## Finding the strain along [100] under uniaxial stress that gives Si7C (Pm) a chosen volume per atom

At which strain along [100] under uniaxial stress does the volume per atom of Si7C (Pm) reach 17.19 Å³, to within 0.04 Å³? Calculations with r2SCAN in VASP are used to find out. Only the settings -4.5, -3, -1.5 and 0 % are available for calculation.

Starting at 0 %, we obtain 17.30 Å³. As things stand the result is too high. We know that stretching a crystal usually gives it more volume, and this points towards -1.5 %. That setting gives 17.11 Å³. Since -1.5 % and 0 % are adjacent settings whose results lie on opposite sides of 17.19 Å³, and neither is close enough, no setting satisfies the tolerance. The best available is -1.5 %, which gives 17.11 Å³. Linear interpolation suggests the target would lie at about -0.9 %.